I searched 11 crystals with the cubic perovskite structure for an effective hole mass of 0.493 mₑ, with a tolerance of 0.050 mₑ, calculating one candidate at a time with LAK in VASP. Here is the minimum direct gap for each candidate, taken from earlier calculations:

\begin{tabular}{lr}
\hline
candidate & minimum direct gap (eV) \\
\hline
CsGeBr3 & 1.0 \\
CsSrH3 & 3.3 \\
CsSnBr3 & 1.0 \\
CsCaH3 & 3.8 \\
KPbCl3 & 2.9 \\
CsCaBr3 & 5.5 \\
SrHfSe3 & 1.4 \\
SrHfS3 & 1.9 \\
CsBaH3 & 2.6 \\
CsPbBr3 & 2.4 \\
BaZrO3 & 4.1 \\
\hline
\end{tabular}

I chose the next candidate using a trend from earlier results: for crystals with the cubic perovskite structure, a larger minimum direct gap mostly means a larger effective hole mass.

I began with BaZrO3. Its effective hole mass comes out at 1.268 mₑ. With the value too high, the next candidate is SrHfSe3, with a smaller minimum direct gap (1.4 eV). It yields 0.526 mₑ. So this crystal is the answer, after two runs.